Our goal is a crystal with a Young's modulus of 188.9 GPa, within 6.0 GPa, chosen from 13 crystals that contain gallium. The calculations use PET-OMat-S+D3(BJ) in UPET, and we run them for one candidate at a time. The table below lists the mean nearest-neighbour distance of each candidate, known from earlier calculations.

| candidate | mean nearest-neighbour distance (Å) |
|---|---|
| LiGa2AgS4 (I-42m) | 2.33 |
| Ga3In3Te4Se2 (Cm) | 2.63 |
| Ga4BiSb3 (Cm) | 2.67 |
| Al2GaP2N (P3m1) | 2.15 |
| Ga3In3SbP5 (P31m) | 2.44 |
| Ga6In6TeSe5S6 (P31m) | 2.52 |
| Al6GaP7 (I-4m2) | 2.36 |
| ScAlGa2In2N6 (P1) | 1.97 |
| AlGa2As2P (Imm2) | 2.39 |
| Ga4Te5Se (P1) | 2.55 |
| GaAs (zinc blende) | 2.46 |
| Ga3In2AsP4 (Imm2) | 2.43 |
| AlGa3In2N6 (P31m) | 1.96 |

Earlier calculations on crystals that contain gallium show a trend that guides our choice: crystals of this kind with a larger mean nearest-neighbour distance mostly have a lower Young's modulus.

We begin the search with Ga4BiSb3. The result is 65.1 GPa.

Since the value is too low, a crystal with a smaller mean nearest-neighbour distance is chosen next. This is Al2GaP2N, with 2.15 Å, and it gives 131.3 GPa.

Too low. So the next pick has a smaller mean nearest-neighbour distance. AlGa3In2N6, with 1.96 Å, gives 221.0 GPa.

If we draw a straight line through the last two results, it reaches the target at a mean nearest-neighbour distance of roughly 2.03 Å. The closest remaining candidate is ScAlGa2In2N6 (1.97 Å), which gives 187.2 GPa.

We can stop here: this crystal meets the target of 188.9 GPa.